# On the pressure at which SrSe (rock salt) attains a set minimum direct gap

For SrSe (rock salt), the pressure is varied until the minimum direct gap equals 2.406 eV within 0.008 eV. All runs use PBEsol+SOC in Elk. Prior to these calculations, all structures had been relaxed with r2SCAN. Calculations are possible at 0, 1, 2 and 4 GPa and at no other setting.

First, 0 GPa is tried, giving 2.574 eV.

An extreme setting was used first and produced a result above the target. Only one side of the range is left to search. 2 GPa gave 2.491 eV.

A straight line through the last two runs reaches the target at about 4.0 GPa. The nearest available setting, 4 GPa, gives 2.411 eV.

The target of 2.406 eV is met within the tolerance. The search is complete after three runs.